## Determining the share of Si replaced by As needed for a given lattice parameter a of Si (R-3)

Here the aim is to adjust the share of Si replaced by As until the lattice parameter a of Si (R-3) comes within 0.006 Å of 9.445 Å. Each run is a calculation with PBEsol in GPAW. It should be kept in mind that runs are possible at 0, 3.12, 6.25 and 12.5 % and at no other settings.

We begin at 12.5 % and obtain 9.498 Å. Since the first run sat at the edge of the available settings and its value was too high, the remaining settings all lie on one side. Of these, 3.12 % is tried next and gives 9.413 Å.

The last two runs define a straight line, which crosses the target at approximately 6.7 %. At the nearest available setting, 6.25 %, we obtain 9.445 Å. This completes the search: 6.25 % gives 9.445 Å, which meets the target. It took three runs in all.

All of the calculations described above are gathered below, listed in the order in which they were made.

```
share replaced (%)  a (Å)
12.5                9.498
3.12                9.413
6.25                9.445
```